Candidates among crystals of space group P-4m2 for a specified band gap

This brief looks among 16 crystals of space group P-4m2 for one with a band gap of 1.072 eV, with a tolerance of 0.080 eV. Runs use PBE in GPAW, one candidate at a time. I used structures that had already been relaxed with PBEsol. For guidance, here is the mean atomic mass of each candidate, known beforehand.

```
candidate   mean atomic mass (u)
ZrTi2SnO8                  36.14
GaBAs2                     57.59
ScNbO4                     33.64
AlIn5P6                    65.58
MgMn3Te4                   87.44
Ga2SbAs                    84.03
In2SbAs                   106.58
BeHgS2                     68.43
Al2SbAs                    62.66
Al2AsP                     39.96
Zr3GeO8                    39.52
Al4Sb3P                    63.02
In2Ni2SnSb                 97.92
SiPbC2                     64.83
AlB3P4                     22.91
Mn3Co3Sn2                  72.38
```

For crystals of space group P-4m2, earlier results show mean atomic mass and band gap mostly moving in opposite directions: a higher mean atomic mass usually means a smaller band gap. I pick candidates accordingly. I start with ZrTi2SnO8, which gives 2.550 eV. That is too high, so I turn to a crystal with a higher mean atomic mass: Ga2SbAs, at 84.03 u. It gives 0.000 eV. The linear estimate from the last two runs is a mean atomic mass near 63.90 u. The closest remaining candidate is Al4Sb3P, at 63.02 u. It gives 0.812 eV. From a straight line through the two latest results, the target lies near a mean atomic mass of 56.29 u. GaBAs2, with 57.59 u, is closest and gives 0.477 eV. Against the rule of thumb, GaBAs2 moved the value away from the target. The mean atomic mass does not decide everything. Since the value falls short, I move to a lower mean atomic mass and choose Zr3GeO8 (39.52 u). The result is 1.104 eV. That puts it within the tolerance of the target, so this is the crystal sought, found after five runs.